# Locating a crystal with a set electron affinity among films with (010) faces

Of 12 films with (010) faces, which reaches an electron affinity of 2.514 eV, within 0.060 eV? Calculations with PBE0@PBE in GPAW answer this, one candidate at a time. The structures used here were relaxed with PBEsol in advance.

Earlier calculations give the band gap for each candidate, as follows.

| candidate | crystal structure | film | band gap (eV) |
|---|---|---|---|
| Si5Ge(010) | Imm2 | 5.8 Å, H-capped | 2.780 |
| AlGaIn2As3P(010) | Cm | 8.2 Å | 2.439 |
| Ga3InP4(010) | Cm | 7.8 Å | 2.595 |
| Al6SbAsP4(010) | Cm | 17.9 Å | 1.849 |
| CaZnF4(010) | Cmmm | 14.1 Å | 7.678 |
| Ca2ZrSnS6(010) | P2_1/c | 10.5 Å | 2.524 |
| MgSiN2(010) | Pna2_1 | 12.9 Å | 5.030 |
| GaAlAs2(010) | Pmc2_1 | 13.8 Å | 2.545 |
| MgZn2CdTe4(010) | Cm | 4.4 Å | 3.836 |
| ZnCdSe2(010) | Cm | 8.3 Å | 3.344 |
| Ga2Se3(010) | Cc | 17.5 Å | 2.881 |
| Ga5SbAs2P2(010) | Cm | 8.0 Å | 2.297 |

Within films with (010) faces, earlier results show band gap and electron affinity mostly moving in opposite directions, a larger band gap with a smaller electron affinity. This guides the search.

1. The search starts with GaAlAs2(010), which gives 3.276 eV.
2. The value lies above the target, so MgZn2CdTe4(010) is chosen for its larger band gap, 3.836 eV. It yields 2.510 eV.

The result is within the tolerance. This crystal is the one sought, found after two runs.